The aim of this numerical experiment is to find the biaxial strain in the (0001) plane at which the in-plane stress of SiC (P6_3mc) reaches 6.83 GPa, within 0.80 GPa, using LDA calculations in GPAW. Only the settings -1.5, -0.75, +0.75 and +1.5 % are admissible in the runs, which means that the search proceeds over these values alone.

The search opens with a run at −1.5 %, which gives −9.90 GPa. As the current result is too low and more stretching needs more tensile stress, the search continues on the side this indicates, with +0.75 %. That run gives 4.53 GPa. Moving on in the same direction, as the last step did not go far enough, we calculate at +1.5 % and obtain 8.77 GPa. Since +0.75 % and +1.5 % are adjacent settings whose results bracket the target of 6.83 GPa, and neither result falls within the tolerance, the search closes without success. The best available choice is +1.5 %, at 8.77 GPa, and the straight line joining the two results meets the target at about +1.16 %.